## Which of the crystals that contain molybdenum has the required formation energy

Which of 11 crystals that contain molybdenum has a formation energy of -0.949 eV/atom, within 0.040 eV/atom? To answer this, we calculate the formation energy of one candidate after another with optB88-vdW in CP2K 2026.2.

Each candidate's mean atomic mass is known already, and the table below lists it.

```
candidate    structure  mean atomic mass (u)
Ti2NbMoC4          R3m                    42
WMo3Se8           Imm2                    92
WMo3S8            Imm2                    61
W3MoTe6Se2          Pm                   131
WMo3Te8           Imm2                   124
TiMoSeS3          P3m1                    53
NbWMo2S8         P-6m2                    60
ReWMo2S8          Imm2                    68
Hf2WMoSe3S5         Pm                    86
ScHfW2Mo2         Imm2                   131
TiReMo2S8         Imm2                    57
```

For crystals that contain molybdenum, earlier results indicate that the formation energy is mostly higher where the mean atomic mass is higher. The choice of candidate is guided accordingly.

For NbWMo2S8, the first candidate, the formation energy is found to be -1.145 eV/atom. Too low a value calls for a higher mean atomic mass. The next candidate is ReWMo2S8, at 68 u, and it yields -0.954 eV/atom. This crystal is therefore the one sought, and the search ends here.